The search concerns 10 crystals of space group P6_3/m, and the goal is a band gap of 1.83 eV, within 0.20 eV. With PBE+D3(BJ) in VASP, the candidates are calculated one at a time. As a starting point, the volume per atom of each candidate is taken from earlier calculations and shown in the table.

```
candidate  volume per atom (Å³)
La2Si3O9                  14.52
Si3Bi2O9                  13.86
Ge3Sb4                    32.63
Ge3N4                     12.82
Sr3GaN3                   18.98
Si3As2O9                  13.49
LaCl3                     26.04
Si3Sb2O9                  13.62
LaBr3                     30.58
Si3N4                     10.44
```

Previous results for crystals of space group P6_3/m indicate that a larger volume per atom mostly comes with a smaller band gap. Candidates are chosen with this in mind.

1. Calculated first, Sr3GaN3 has a band gap of 0.61 eV.
2. Since the value falls short of the target, the search moves to Ge3N4, whose volume per atom of 12.82 Å³ is smaller. Its result is 1.77 eV.

The crystal sought is therefore this one, found within the tolerance of the target after two runs.